For Ta2Al (P4_2/mnm), which pressure gives a change in volume per atom of -1.4 %, to within 0.2 %? Calculations with r2SCAN, run in VASP, will tell us. The set of available settings is limited to 2.5, 5, 7.5 and 10 GPa.

The first calculation is made at 10 GPa and gives -4.8 %. At the extreme setting the value is too low. With no setting further out to try, the search has to continue on the opposite side, and 7.5 GPa is the next candidate. Its result is -3.7 %. A straight line through the last two runs reaches the target at about 2.3 GPa. The nearest available setting is 2.5 GPa, which gives -1.3 %. This is within the tolerance, so the search stops here.